This search goes through 16 crystals that contain chlorine to find one whose band gap is 3.328 eV, within 0.200 eV. Candidates are run one at a time with LDA in FLEUR MaX-R8.1. The geometries used here come from an earlier relaxation with PBEsol.

We already have the mean atomic mass for all candidates, as listed here.

```
candidate	structure	mean atomic mass (u)
LaYCl6	P-6	55.1
Cs2LiGaCl6	R-3m	55.5
Cs2Pb2BrCl5	Cmmm	93.7
BaSrCl4	P4/mmm	61.1
LaYBr3Cl3	P-6	71.7
Li3BrCl2	I4/mmm	28.6
PbCl2	fluorite	92.7
BaSrBiCl	P4/mmm	117.3
Mg2BiCl	R3m	73.3
AuCl	wurtzite	116.2
PbClF	P4/nmm	87.2
Rb2HfCl6	Fm-3m	62.5
Ca2ZnCl2O2	I4/mmm	35.5
Li2ClF	P4/mmm	17.1
Cs2NaGaCl6	R-3m	57.1
Na4MgCdCl8	P2/m	36.6
```

In earlier results for crystals that contain chlorine, the band gap has mostly been smaller where the mean atomic mass is higher, so the mean atomic mass serves as a guide for picking candidates.

1. The first candidate is Li2ClF, and its band gap comes out as 6.151 eV.
2. That is too high, so the next candidate has a higher mean atomic mass: BaSrCl4, with 61.1 u. It gives 4.850 eV.
3. The linear estimate from the last two results is a mean atomic mass of about 112.6 u. We take AuCl, the nearest candidate left with 116.2 u, and obtain 0.000 eV.
4. Drawing a straight line through the last two results, we expect the target near a mean atomic mass of 78.4 u. The closest remaining candidate is Mg2BiCl at 73.3 u, which gives 0.000 eV.
5. Too low, so we choose a lower mean atomic mass. The next candidate is Rb2HfCl6 (62.5 u), which gives 3.885 eV.
6. The result is above the target. We move to a crystal with a higher mean atomic mass, LaYBr3Cl3 at 71.7 u, and obtain 3.333 eV.

This crystal therefore meets the target of 3.328 eV, and the search is complete after six runs.